This part of the report searches 8 crystals that contain boron for one with a band gap of 4.94 eV, within 0.09 eV, and the band gap of each candidate is calculated in turn with HSE06@PBE in GPAW 26.7.0. These calculations start from crystal structures which had been relaxed with PBE beforehand. The table below lists the known mean atomic mass of all the candidates.

| candidate | structure | mean atomic mass (u) |
|---|---|---|
| AlB3N4 | P-43m | 14.43 |
| InBN2 | Cm | 38.41 |
| AlB4As5 | Imm2 | 44.48 |
| AlIn3B2P6 | Cm | 48.24 |
| LiBS2 | I-42d | 20.47 |
| AgBS2 | I-42d | 45.70 |
| AlBAs2 | R3m | 46.91 |
| AlB4Sb2As3 | Imm2 | 53.85 |

Among crystals that contain boron, previous results suggest that when the mean atomic mass is higher, the band gap is mostly smaller, so this relation was used to select candidates.

The first candidate is AgBS2, whose band gap comes out as 3.10 eV. Since the result is too low, I chose a crystal with a lower mean atomic mass next, namely InBN2 (38.41 u), and it gives 1.86 eV. Contrary to the rule of thumb, the result for InBN2 went away from the target, showing that the mean atomic mass is not all that counts, and so the search carries on. Since the result is too low, I chose a crystal with a lower mean atomic mass next, namely AlB3N4 (14.43 u), and it gives 4.99 eV. That is within the tolerance, which identifies this crystal as the one being searched for.